Target: a lattice parameter c of 5.421 Å for Hf4Tl3 (P6/mmm), within 0.007 Å, reached by adjusting the share of Tl replaced by Sn. Each run is a PET-OMat-S calculation in UPET 0.3.1. The available settings are limited to 0, 33.3, 66.7 and 100 %.

The search begins at 66.7 %, which gives 5.400 Å.

This is too low. With one run, the direction is not yet known, so a second run is made at 0 %, giving 5.487 Å.

A run at 33.3 % follows, between 0 % and 66.7 %, whose results enclose the target. It gives 5.418 Å.

This result lies within the tolerance, so no further runs are needed. Total: three runs.

For exactly 5.421 Å, interpolation gives about 31.9 %.